### The mean nearest-neighbour distance of Ge2N2O (Cmc2_1) as a function of share of Ge replaced by Si

For Ge2N2O (Cmc2_1), which share of Ge replaced by Si brings the mean nearest-neighbour distance to 1.6750 Å, give or take 0.0060 Å? We find out by running PBEsol in CP2K 2026.2. In this set of calculations, runs are possible at 0, 25, 50, 75 and 100 % and nowhere in between.

A first run at 0 % comes out at 1.8108 Å.

We started at the edge of the range and landed too high. From here the search can only go one way, so we try 50 %. This gives 1.7085 Å.

A straight line through the last two runs reaches the target at about 66 %. The nearest available setting is 75 %, and it gives 1.6917 Å.

Drawing a straight line through the last two results, we expect the target at about 100 %. At 100 %, the nearest setting we can use, the result is 1.6764 Å.

This is within the tolerance, and no further runs are needed.